Which strain along [001] under uniaxial stress gives Ga2CdTe4 (I-4) a uniaxial stress of -0.16 GPa, within 0.04 GPa? We answer this with PBE calculations in GPAW. We restrict the search to -1.5, -0.75, +0.75 and +1.5 %, since these are the only settings at which a run is possible.

Our first setting is +0.75 %. It gives 0.19 GPa. The value so far is too high. Since more stretching needs more tensile stress, we move to -1.5 %, which gives -0.36 GPa. If we draw a straight line through the last two results, it hits the target near -0.68 %. At -0.75 %, the nearest setting, we obtain -0.18 GPa. This is within the tolerance, so the search stops here.